### Adjustment of thickness of a film with (11-20) faces to reach a specified minimum direct gap for ZnGeN2 (R3m)

The thickness of a film with (11-20) faces required for the minimum direct gap of ZnGeN2 (R3m) to reach 0.29 eV, within a tolerance of 0.02 eV, is located by a series of vdW-DF2 runs in SIESTA. The geometries used here were obtained from an earlier relaxation with PBE. The accessible settings were limited to 4.8, 6.4, 8.1 and 9.7 Å, and no intermediate values were considered.

The search is started at 6.4 Å, where 0.72 eV is obtained. Since the value is too high and its dependence on the setting is not yet known, a run at 4.8 Å is added, giving 0.74 eV. As the value moved away from the target, the search is turned around, and the next run at 8.1 Å yields 0.40 eV. The previous step brought the value closer to the target without reaching it. Continuing to 9.7 Å gives 0.29 eV. The result falls within the tolerance, and the search was terminated at this point.

The runs are summarized below in chronological order.

| thickness (Å) | minimum direct gap (eV) |
|---|---|
| 6.4 | 0.72 |
| 4.8 | 0.74 |
| 8.1 | 0.40 |
| 9.7 | 0.29 |